This search looked for a work function of 4.52 eV, within 0.04 eV, among 13 films with (11-20) faces that contain copper. The work function was computed candidate by candidate with PBEsol in the unnamed code. Each candidate's mean nearest-neighbour distance, as obtained in earlier calculations, is given in the following table.

```
candidate,crystal structure,film,mean nearest-neighbour distance (Å)
CoCuSn2(11-20),P-3m1,6.0 Å,2.524
AlNiCu(11-20),P3m1,6.7 Å,2.392
ThCu2(11-20),P6/mmm,10.8 Å,2.642
CoNiCu4(11-20),R-3m,5.7 Å,2.306
Sr5Al3Cu2Ge5(11-20),–,"11 Å, Cu at the surface",2.650
CuSiAsS(11-20),R3m,5.6 Å,2.214
Al6CoNiCu2(11-20),P3m1,6.1 Å,2.394
CuAuSn2(11-20),P-6m2,4.2 Å,2.568
CoCu(11-20),WC type,3.7 Å,2.313
AlCu(11-20),WC type,5.5 Å,2.457
Al6Cu3Ir(11-20),P3m1,6.2 Å,2.459
CoCu3(11-20),R-3m,5.0 Å,2.389
ZnCu(11-20),R-3m,5.3 Å,2.460
```

Earlier data on films with (11-20) faces that contain copper linked a larger mean nearest-neighbour distance with a smaller work function in most cases. This relation, limited to films with (11-20) faces that contain copper, directed the search. The search began with AlCu(11-20), which gave 4.09 eV. The result lay below the target. The next candidate, CoCu(11-20), had a smaller mean nearest-neighbour distance (2.313 Å) and gave 4.61 eV. Since the value exceeded the target, AlNiCu(11-20) was chosen for its larger mean nearest-neighbour distance of 2.392 Å. Its result was 4.46 eV. A straight line through the last two results put the target at a mean nearest-neighbour distance of about 2.360 Å. Of the remaining candidates, CoCu3(11-20) came nearest (2.389 Å) and gave 4.52 eV. With this result inside the tolerance, the crystal was identified and no further candidates were examined. The search used four runs.